The question is at which strain along [010] under uniaxial stress the effective hole mass of TiO2 (Pbca) reaches 1.483 mₑ, within 0.003 mₑ. I answered it with PBE calculations in VASP 6.6.1. I can only run it at -3, -1.5, 0, +1.5 and +3 %.

I started at +3 %. That gives 1.474 mₑ. Since the first run already used a setting at the end of the range, there was nowhere to go but back. Its value had been too low. I moved to +1.5 %. That run gives 1.482 mₑ. That is within the tolerance, so the search stops here.